A crystal with a maximum zone-centre phonon frequency without LO shift of 302.97 cm⁻¹, to within 7.00 cm⁻¹, is to be found among 8 crystals with the half-Heusler structure. Each candidate is calculated in turn with PW91 in GPAW. Earlier calculations provide the mean nearest-neighbour distance of every candidate. The values are shown below.

```
candidate,mean nearest-neighbour distance (Å)
HfNiSn,2.6477
LiZnN,2.1338
YPtSb,2.8627
TiNiSn,2.5719
PdPtSi,2.4867
NiPdSi,2.4019
LuPtSb,2.8319
ZrNiSn,2.6584
```

For crystals with the half-Heusler structure, earlier results indicate that the maximum zone-centre phonon frequency without LO shift mostly falls as the mean nearest-neighbour distance rises. Candidates were therefore chosen on this basis.

The calculation for the first candidate, TiNiSn, yields 243.49 cm⁻¹.

A crystal with a smaller mean nearest-neighbour distance is required, as the last value is too low. NiPdSi, whose mean nearest-neighbour distance is 2.4019 Å, yields 338.90 cm⁻¹.

A straight line through the last two results puts the target at a mean nearest-neighbour distance of about 2.4659 Å. Of the remaining candidates, PdPtSi comes closest with 2.4867 Å, and it gives 307.58 cm⁻¹.

The target of 302.97 cm⁻¹ is matched within the tolerance by this crystal, and the search was closed after three runs.